Search for the pressure that gives NiPdSiGe (Pm) a target density

The pressure is to be found at which NiPdSiGe (Pm) has a density of 8.27 g/cm³, within 0.02 g/cm³. Calculations are done with WC in SIESTA. No settings other than 0, 3, 6 and 9 GPa are available for runs.

A first run at 0 GPa gives 7.86 g/cm³. The value so far is too low. Since pressure raises the density, 3 GPa was run next. It gave 8.00 g/cm³.

The last two runs, joined by a straight line, point to about 8.8 GPa. At 9 GPa, the nearest available, 8.27 g/cm³ is obtained. The target of 8.27 g/cm³ is met within the tolerance. The search is complete after three runs.